Controlling the volume per atom of Te (P3_121) with the biaxial strain in the (10-10) plane: a worked exercise

Problem: at which biaxial strain in the (10-10) plane does the volume per atom of Te (P3_121) reach 32.306 Å³, within 0.020 Å³? We answer this with calculations using PBE+D3(BJ) in VASP. The calculations are limited to the settings 0, +0.5, +1 and +1.5 %.

The first run is at 0 %. It gives 32.038 Å³. The value so far is too low. We know that stretching a crystal usually gives it more volume. This tells us which side to search. The next setting is +1 %, and it gives 32.307 Å³.

The result agrees with the target 32.306 Å³ within the tolerance. We stop after two runs. A finer estimate by interpolation puts exactly 32.306 Å³ at about +0.996 %.